Calculations with SevenNet-l3i5, run in SevenNet, are used here to find which of 15 crystals that contain zinc has a shear modulus of 72 GPa, within a tolerance of 2 GPa, testing one candidate at a time.

The starting point is the mean nearest-neighbour distance of each candidate, which earlier calculations have already supplied:

```
candidate	structure	mean nearest-neighbour distance (Å)
Mg2Zn2SeS3	P3m1	2.409
Zn4Te2SeS	Amm2	2.495
Ca6Ti2ZnCoO12	R32	2.094
MgZn2CdO4	P1	2.019
MgZn7Cd2Te10	Pm	2.705
MgZn3Cd2O6	R3	2.028
HfZnO3	Cm	1.987
Zn3AlGaO6	Pm	1.957
ZnSnO3	Cm	1.991
BaZnSeO	Pm	2.280
ZnSiO3	R32	1.859
Zn2SeS	P-4m2	2.402
ZnSiN2	R3m	1.789
Sc2ZnO4	spinel	2.069
Zn3Cd2Te2S3	R3m	2.481
```

Earlier results for crystals that contain zinc show that those with a larger mean nearest-neighbour distance mostly have a lower shear modulus. This trend guides the choice among the candidates.

The calculation for Zn4Te2SeS, the first candidate, gives 20 GPa. The result is below the target. Turning to a crystal with a smaller mean nearest-neighbour distance, we pick ZnSiO3 (1.859 Å) and get 71 GPa. The search stops at ZnSiO3, whose result of 71 GPa meets the target, after two runs.